### Matching a chosen minimum direct gap within crystals of space group Cm that contain selenium

This search goes through 11 crystals of space group Cm that contain selenium one at a time, calculating the minimum direct gap with HSE06@PBE in GPAW, until one reaches 2.902 eV within 0.080 eV. Before these calculations, all structures were relaxed with r2SCAN. Below, for each candidate, is its mean atomic mass, which is known beforehand.

| candidate | mean atomic mass (u) |
|---|---|
| MgPb4Se2S3 | 111 |
| MgCd2Te2Se | 97 |
| MgZnSe2 | 62 |
| MgZnCd2Se4 | 79 |
| Zn2Cd3Se2S3 | 72 |
| Cd6HgTe6Se | 123 |
| Zn2Pb3Se2S3 | 101 |
| Zn5SeS4 | 53 |
| GePbSb2TeSe4 | 107 |
| Zn6Se5S | 68 |
| Pb2TeSe | 155 |

Previous results suggest that, for crystals of space group Cm that contain selenium, the minimum direct gap is mostly smaller where the mean atomic mass is higher. Candidates are picked with this in mind.

We begin with Zn6Se5S. Its minimum direct gap is calculated as 2.387 eV. As the result is below the target, the next candidate should have a lower mean atomic mass. Zn5SeS4, at 53 u, comes out at 2.971 eV. That matches the target of 2.902 eV. Search closed after two runs.